The target is a band gap of 0.66 eV for YSc2In2N5 (R3m), with a tolerance of 0.01 eV. Runs with LDA in Quantum ESPRESSO 7.5 are made at different values of the biaxial strain in the (0001) plane until it is met. The accessible settings are limited to 0, +0.8, +1.6 and +2.4 %.

The first setting tried is +1.6 %. It gives 0.73 eV. The value so far exceeds the target. To find the direction, a second run is made at 0 %, which gives 0.62 eV. Drawing a straight line through the two latest points places the target near +0.58 %. The run is made at +0.8 %, the nearest available setting, and gives 0.69 eV. No available setting meets the target of 0.66 eV. The results for 0 % and +0.8 % lie on either side of it. +0.8 % comes closest, at 0.69 eV. Linear interpolation places the target near +0.46 %.